### Strain along [110] under uniaxial stress needed for a chosen transverse strain in Cu2ZnSnSe4 (I-4)

At which strain along [110] under uniaxial stress does the transverse strain of Cu2ZnSnSe4 (I-4) reach 0.68 %, within 0.06 %? We answer this with PET-OMAD-S calculations in UPET 0.3.1. The search is limited to -2, -1, +1 and +2 %. Runs at other settings are not possible.

At +2 %, the first run gives -0.64 %.

The current value is too low, and a crystal that is stretched in one direction usually shrinks across it. We therefore try +1 % and get -0.32 %.

From the last two runs, a straight line hits the target at roughly -2.1 %. At -2 %, the closest setting, the result is 0.65 %.

This lies within the tolerance of the target. The search took three runs.